## Picking out one of the crystals of space group R3m that contain silicon by its minimum optical phonon frequency

Here 8 crystals of space group R3m that contain silicon are screened for a minimum optical phonon frequency of 37 cm⁻¹, with a tolerance of 3 cm⁻¹, by calculating one candidate after the other with PET-OMat-S in UPET. From earlier calculations, the bulk modulus of each candidate is already known:

| candidate | bulk modulus (GPa) |
|---|---|
| TiCoPd3Si10 | 124 |
| ScTaPd2Si2 | 140 |
| V2NiPdSi2 | 141 |
| Si9Pb | 73 |
| HfCrSiC | 161 |
| V2NiMoSi2 | 160 |
| Si3Ge4Sn3 | 54 |
| CoPtRu2Si8 | 161 |

For crystals of space group R3m that contain silicon, earlier results show that the minimum optical phonon frequency is mostly higher where the bulk modulus is higher, so the search follows that trend.

The search begins with CoPtRu2Si8, for which the minimum optical phonon frequency is 54 cm⁻¹. That is too high, so the next candidate should have a bulk modulus that is lower: V2NiPdSi2, with 141 GPa. It gives 53 cm⁻¹. Being too high, this calls for a candidate with a bulk modulus that is lower. TiCoPd3Si10, at 124 GPa, gives 39 cm⁻¹. The result for TiCoPd3Si10 is 39 cm⁻¹, close enough to 37 cm⁻¹, so the search stops there after three runs.